AlInO3 (cubic perovskite): density as controlled by pressure

Using PBEsol in VASP, the pressure was adjusted from run to run to bring the density of AlInO3 (cubic perovskite) to 6.52 g/cm³, within 0.01 g/cm³. The available settings are limited to 0, 2, 4, 6 and 8 GPa.

The first run, at 8 GPa, gives 6.58 g/cm³. It is known that pressure raises the density. As the value at this point was too high, 4 GPa was chosen next and returned 6.46 g/cm³. Drawing a straight line through the last two results puts the target near 6.0 GPa. At 6 GPa, the nearest setting available, the value is 6.52 g/cm³. This meets the target within the tolerance, and the search finished after three runs.

The following table sets out each of these runs in turn, from first to last.

| pressure (GPa) | density (g/cm³) |
|---|---|
| 8 | 6.58 |
| 4 | 6.46 |
| 6 | 6.52 |